The maximum zone-centre phonon frequency without LO shift of crystals that contain potassium and the search for a wanted value

The aim of this search is to find which of 14 crystals that contain potassium has a maximum zone-centre phonon frequency without LO shift of 714.0 cm⁻¹, within 30.0 cm⁻¹. The maximum zone-centre phonon frequency without LO shift is calculated with PBE in GPAW 26.7.0 for one candidate at a time. Earlier calculations give the volume per atom for each candidate, as shown in the following table.

```
candidate	volume per atom (Å³)
K5ICl4 (P4/mmm)	34.793
K2HCl (R-3m)	27.687
KNaHI (P4mm)	32.611
RbKH2 (R-3m)	25.062
K6BrCl5 (P2/m)	32.907
KLaTi2O6 (I-42m)	12.158
K3Sb (Fm-3m)	38.873
K2BrCl (R-3m)	34.629
K2PbPCl (Cmmm)	34.498
K2Ca2BiAs (P4mm)	37.718
K3Sb (P6_3/mmc)	43.791
KClO4 (F-43m)	18.647
KSbS2 (R-3m)	26.534
K3BrCl2 (P-6m2)	33.868
```

Among crystals that contain potassium, earlier results show that those with a larger volume per atom mostly have a lower maximum zone-centre phonon frequency without LO shift. This trend guided the choice of candidates.

1. The first calculation is made for KLaTi2O6 and gives 773.0 cm⁻¹.
2. The value exceeds the target, and the search therefore moves to a larger volume per atom. For KClO4, with a volume per atom of 18.647 Å³, the result is 1047.9 cm⁻¹.
3. The result for KClO4 moved away from the target, contrary to the rule of thumb, which shows that the volume per atom is not the only factor. The search nevertheless continues. Since the result lies above the target, the next candidate should have a larger volume per atom. This is K2HCl, with 27.687 Å³, and its calculation gives 579.9 cm⁻¹.
4. By a linear estimate from the last two runs, the target lies at a volume per atom of about 25.097 Å³. The calculation for the nearest remaining candidate, RbKH2 with 25.062 Å³, gives 734.4 cm⁻¹.

Since this lies within the tolerance, the crystal in question is the one sought, and the search stops after four runs.